# Which biaxial strain in the (0001) plane gives ZrHf2S6 (P-3m1) the mean nearest-neighbour distance I want

This page records a search for the biaxial strain in the (0001) plane that brings the mean nearest-neighbour distance of ZrHf2S6 (P-3m1) to 2.543 Å (tolerance 0.001 Å), using PBE+D3(BJ) in VASP. The only settings available for runs are -2.25, -1.5, -0.75 and 0 %.

I began with −0.75 % and got 2.537 Å. The result so far is too low. Since stretching a crystal usually moves its atoms apart, I moved to 0 %, which gives 2.543 Å. This meets the target of 2.543 Å within the tolerance, and I stopped after two runs.